Here the task is to find the strain along [001] under uniaxial stress that brings the density of Ta2O5 (Pmmn) to 7.45 g/cm³, with a tolerance of 0.01 g/cm³. The runs are done with PBE in VASP. My calculations are limited to the following settings: -1.5, -1, -0.5 and 0 %.

I begin at 0 %, which gives 7.40 g/cm³.

The value so far is too low. Since stretching a crystal usually lowers its density, I move to −1 %, which gives 7.45 g/cm³. The result lies within the tolerance of the target, so I am done after two runs.